# Finding the pressure at which ZrHf (WC type) reaches a target density

The question here is the pressure at which the density of ZrHf (WC type) comes to 10.28 g/cm³, within 0.02 g/cm³. It is answered by calculations with PBEsol in ABINIT. Calculations can be done at 0, 1.5, 3 and 4.5 GPa and at no other setting.

At 0 GPa, the first run gives 10.15 g/cm³. It is known that pressure raises the density. With the current value too low, the search continues at 1.5 GPa, which yields 10.29 g/cm³. This agrees with 10.28 g/cm³ to within the tolerance, and the search is complete. An interpolation between runs puts the exact value of 10.28 g/cm³ at about 1.39 GPa.